Dependence of the minimum direct gap of C (diamond) on the thickness of a hydrogen-capped film with (110) faces

I looked for the thickness of a hydrogen-capped film with (110) faces at which the minimum direct gap of C (diamond) reaches 3.579 eV, within 0.040 eV, by calculating it with HSE06 in VASP. Prior to these calculations, the crystal structures were relaxed with PBE. Only 3.8, 6.3, 8.8 and 11.4 Å can be used as settings.

The first run, at 8.8 Å, gives 2.826 eV. The result falls short of the target, but from one run I cannot tell whether to increase or decrease the setting. A second run at 11.4 Å gives 2.750 eV. That moved the result away from the target, so the next run was on the other side, at 3.8 Å. It yields 3.585 eV. The value is within the tolerance, so the search was complete after three runs.